Which pressure gives CO2 (rutile) the wanted refractive index at 589 nm

Goal: a refractive index at 589 nm of 1.575 for CO2 (rutile), within 0.009, by choice of pressure. The runs are done with LAK in VASP 6.6.1. All structures had been relaxed beforehand with HSE06+D3. Only the settings 0, 2, 4 and 8 GPa are available for runs.

Starting at 8 GPa gives 1.668.

The first result, taken at an end of the range, was too high. This leaves only one direction open. Running with 2 GPa gives 1.571. The result lies within the tolerance, and the target of 1.575 is met after two runs.